At which share of Ga replaced by In does the maximum zone-centre vibration frequency of GaS (single layer) reach 313.8 cm⁻¹, within 3.0 cm⁻¹? We answer this with PBEsol calculations in the unnamed plane-wave code. The choice is limited to 0, 25, 50, 75 and 100 %, the only settings at which runs can be made.

Start with 0 %: the result is 366.2 cm⁻¹.

The first result, taken at an end of the range, was too high. That leaves settings on one side only, so we go on with 25 %, which yields 355.5 cm⁻¹.

The step helped but was too short. Continuing to 75 % gives 328.1 cm⁻¹.

Right direction, but not far enough. The next run, at 100 %, gives 313.7 cm⁻¹.

This is within the tolerance, so the search stops here.

An interpolation between the runs puts exactly 313.8 cm⁻¹ at about 99.8 %.